At which pressure does the Fermi velocity of SnTe (CsCl type) reach 8.643 ×10⁵ m/s, within 0.100 ×10⁵ m/s? We answer this with PBEsol calculations in VASP 6.6.1. We can run the calculation at 0, 2, 4 and 8 GPa, but not at any other setting.

The first run, at 0 GPa, gives 8.121 ×10⁵ m/s. Run one was made at the edge of the available settings. Its value was too low, which leaves settings on one side only. Setting 4 GPa comes next and gives 9.221 ×10⁵ m/s. The straight line through the last two results meets the target at roughly 1.9 GPa. Running at the nearest setting, 2 GPa, gives 8.708 ×10⁵ m/s. This is within the tolerance, so the search stops here.